## Identifying a crystal of suitable effective hole mass among sheets that contain iodine

This section searches 11 sheets that contain iodine for an effective hole mass of 0.526 mₑ, with a tolerance of 0.030 mₑ. Each candidate is calculated in turn with r2SCAN+D3(BJ) using VASP.

Earlier calculations provide the minimum direct gap for all candidates. These values are collected below.

```json
[
  {"candidate": "MgI2", "form": "2 layers", "minimum direct gap (eV)": 4.662},
  {"candidate": "HgI2", "form": "3 layers", "minimum direct gap (eV)": 1.727},
  {"candidate": "CuI", "form": "single layer", "minimum direct gap (eV)": 2.636},
  {"candidate": "BiI3", "form": "single layer", "minimum direct gap (eV)": 3.062},
  {"candidate": "SbI3", "form": "single layer", "minimum direct gap (eV)": 2.550},
  {"candidate": "Hg3AsSe3SI", "form": "3 layers", "minimum direct gap (eV)": 0.983},
  {"candidate": "BiTeI", "form": "single layer", "minimum direct gap (eV)": 2.229},
  {"candidate": "ZrIN", "form": "single layer", "minimum direct gap (eV)": 1.768},
  {"candidate": "PbI2", "form": "single layer", "minimum direct gap (eV)": 3.310},
  {"candidate": "CdI2", "form": "single layer", "minimum direct gap (eV)": 3.119},
  {"candidate": "MgZnI4", "form": "2 layers", "minimum direct gap (eV)": 2.721}
]
```

For sheets that contain iodine, earlier results indicate that the minimum direct gap and the effective hole mass mostly rise together: a larger minimum direct gap tends to accompany a larger effective hole mass. The choice of candidates follows this.

The first candidate is CdI2, with an effective hole mass of 0.762 mₑ. The result lies above the target. The search therefore moves to SbI3, whose minimum direct gap is smaller at 2.550 eV, and obtains 1.371 mₑ. The calculation for SbI3 did not bring the result closer to the target, which shows that factors other than the minimum direct gap play a part. The search goes on. To bring the value down, the next candidate is Hg3AsSe3SI, with a smaller minimum direct gap of 0.983 eV. Its result is 0.521 mₑ. The crystal therefore meets the requirement, and no further candidate is examined.